Finding the biaxial strain in the (0001) plane that gives Hg2SeS (P3m1) a wanted density

At which biaxial strain in the (0001) plane does Hg2SeS (P3m1) have a density of 7.49 g/cm³, within 0.01 g/cm³? We answer this question with PBE calculations in VASP. Our runs are limited to the settings -2.25, -1.5, -0.75 and 0 %.

We start at 0 % and obtain 7.35 g/cm³. So far the result is too low. We know that stretching a crystal usually lowers its density. This points to -0.75 %, which yields 7.42 g/cm³. From a linear estimate based on the last two runs, we expect the target near -1.50 %. We run at -1.5 %, the closest available setting, and obtain 7.48 g/cm³. With 7.48 g/cm³ at -1.5 %, the search reaches its target. It needs three runs.